Picking out a crystal with the right volume per atom from crystals of space group R3

We have 12 crystals of space group R3, and we want to find one with a volume per atom of 24.696 Å³, within 0.400 Å³. The volume per atom is calculated with PBEsol in GPAW 26.7.0, one candidate at a time.

The table below lists the mean atomic mass of each candidate, which is already known:

```
candidate   mean atomic mass (u)
Mg2SiSnO6                     29
YScO3                         36
TaNbAg2O6                     59
Pt4Bi7Sb                     197
NbV2MoS6                      48
La5YO9                        62
La2TiBiO6                     63
ScAl2GaO6                     26
Hf3Nb3SnSb                   132
YAl2InO6                      35
Ni3TeO6                       40
GaCo4Ge3                      65
```

Among crystals of space group R3, a higher mean atomic mass mostly goes together with a larger volume per atom, as earlier results show. This gives us a useful hint for choosing the next candidate.

To begin, we calculate Mg2SiSnO6 and obtain a volume per atom of 10.038 Å³. Since the value is too low, a crystal with a higher mean atomic mass is chosen next. This is Pt4Bi7Sb, with 197 u, and it gives 24.885 Å³. Because this result is within the tolerance, this crystal is the one we were looking for.